Among 11 crystals that contain aluminium, a crystal with an effective electron mass of 0.10 mₑ, within 0.02 mₑ, is sought. Candidates are calculated one after another with PBEsol, using Quantum ESPRESSO. Prior to these calculations, the structures had been relaxed with PBE. The following table gives, for each candidate, the minimum direct gap taken from earlier calculations.

\begin{tabular}{lrr}
\hline
candidate & structure & minimum direct gap (eV) \\
\hline
AlInO3 & R3c & 2.20 \\
Al3BiO6 & R3 & 2.73 \\
Al5As3P2 & R3m & 1.94 \\
Al4SbAs3 & Amm2 & 0.66 \\
Al3As2P & P3m1 & 1.91 \\
TaNbAl2O8 & Cm & 3.90 \\
AlGaCu2O4 & P2/m & 1.26 \\
YAl2InN4 & P3m1 & 1.35 \\
Al3AsP2 & P3m1 & 2.25 \\
AlInS3 & P6\_3/mmc & 0.91 \\
ScAl2GaN4 & Cm & 3.09 \\
\hline
\end{tabular}

Earlier results for crystals that contain aluminium show that those with a larger minimum direct gap mostly have a larger effective electron mass. This guides the choice of candidates. For AlInS3, the first candidate, the result is 0.13 mₑ. To bring the result down, a candidate with a smaller minimum direct gap is needed. The next calculation is for Al4SbAs3, with a minimum direct gap of 0.66 eV, and gives 0.10 mₑ. The result matches the target of 0.10 mₑ within the tolerance, so this crystal is the one sought, found after two runs.